# Share of Mo replaced by W as a control parameter for the Young's modulus of Mo (bcc)

This section determines which share of Mo replaced by W brings the Young's modulus of Mo (bcc) to 370.74 GPa within 4.00 GPa, using r2SCAN in VASP. Calculations are available only at 0, 25, 50, 75 and 100 %.

Beginning at 100 %, the calculation returns 410.36 GPa.

A value that is too high at the extreme setting of the range leaves only one direction open. The search continued with 50 % and obtained 372.19 GPa.

This meets the target 370.74 GPa within the tolerance, and no further run is needed.